Search over biaxial strain in the (001) plane for Au8SO3 (P-42m). Target minimum direct gap: 0.448 eV within 0.003 eV. Each run is a PBEsol calculation in VASP 6.6.1. The available settings are -1.6, -0.8, 0, +0.8 and +1.6 %. No others can be run.

At 0 %, the first calculation gives 0.421 eV.

Below target. With one point the trend is unknown, so -1.6 % is tried next. Result: 0.348 eV.

The last two points on a straight line give about +0.59 % for the target. The run goes to +0.8 %, the nearest option, and gives 0.448 eV.

This is close enough. The search is complete after three runs.

Below is the full list of runs, kept in the order they were made.

| strain (%) | minimum direct gap (eV) |
|---|---|
| 0 | 0.421 |
| -1.6 | 0.348 |
| 0.8 | 0.448 |